Our question is simple to state: what biaxial strain in the (11-20) plane brings the band gap of GeTe (R3m) to 0.320 eV, to within 0.010 eV? Calculations with PBEsol in Elk will tell us. Runs are available at 0, +1, +2 and +3 % and at no other settings.

To begin, we try 0 %. The result is 0.390 eV.

The value from the first run, made at the end of the range, is too high. The remaining settings all lie on one side, so +1 % comes next. It yields 0.323 eV.

This is close enough: +1 % gives 0.323 eV, so the target of 0.320 eV is met after two runs.